### Ni2Pd3PtSi3 (Amm2): adjusting strain along [001] under uniaxial stress to reach a required mean nearest-neighbour distance

We seek the strain along [001] under uniaxial stress for which the calculated mean nearest-neighbour distance of Ni2Pd3PtSi3 (Amm2) equals 2.3601 Å within 0.0003 Å. All runs use PET-OMAD-S in UPET 0.3.1. Calculations are available only at the following settings: -2, -1, 0, +1 and +2 %.

A first calculation at 0 % gives 2.3593 Å. So far the value is too low. It is known that stretching a crystal usually moves its atoms apart. The search therefore moves to +2 %, with the result 2.3611 Å. A straight line through the last two points puts the target near +0.9 %. We run at +1 %, the nearest available setting, and obtain 2.3601 Å. This is within the tolerance, so the search ends.